# Adjustment of biaxial strain in the (0001) plane to reach a set band gap for TiSi7C8 (P3m1)

The aim was to find the biaxial strain in the (0001) plane at which the band gap of TiSi7C8 (P3m1) reached 0.54 eV, within 0.03 eV. This was determined by calculations with PBE in SIESTA 5.4.2. The crystal structures had been relaxed beforehand with LDA. At no setting other than -4.5, -3, -1.5 and 0 % was a run possible.

A first calculation at 0 % yielded 0.86 eV. The value from the first run was too high, and that run had already used a setting at the limit of the range. This left settings on one side only. The run with -1.5 % gave 0.70 eV. From the last two runs, a linear estimate placed the target at roughly -3.0 %. The nearest setting available was -3 %, which gave 0.53 eV. The result lay within the tolerance around the target of 0.54 eV, so no further run was made.